The objective was a Fermi velocity of 4.3 ×10⁵ m/s, within 0.4 ×10⁵ m/s, from one of 9 crystals of three elements. Candidates were calculated one after another in VASP with r2SCAN+D3(BJ). Before these calculations, all structures were relaxed with PBE. The mean atomic mass of each candidate was already known and is listed below.

```
candidate              mean atomic mass (u)
ZnCuSe2 (R3m)                          71.7
NaCuF2 (P4/mmm)                        31.1
LiCdAg2 (Heusler)                      83.8
CuAgF2 (P4/mmm)                        52.4
Zn2CuAu (Heusler)                      97.8
Si2GeC (R3m)                           35.2
InBSb2 (R3m)                           92.3
CdCuS2 (P-4m2)                         60.0
CdAuSb (half-Heusler)                 143.7
```

Among crystals of three elements, earlier data showed mean atomic mass and Fermi velocity mostly rising together: a higher mean atomic mass usually meant a higher Fermi velocity. Candidates were picked accordingly.

Run one was done for Zn2CuAu and gave 14.2 ×10⁵ m/s. Since the value exceeded the target, NaCuF2 was chosen for its lower mean atomic mass of 31.1 u. The result was 1.7 ×10⁵ m/s. Drawing a straight line through the last two points gave a mean atomic mass of about 45.0 u. CuAgF2, with 52.4 u, was nearest among those left and yielded 1.7 ×10⁵ m/s. The value was below the target. ZnCuSe2 followed, with a higher mean atomic mass of 71.7 u, and yielded 4.3 ×10⁵ m/s. The result met the target of 4.3 ×10⁵ m/s within the tolerance, so this was the crystal being sought.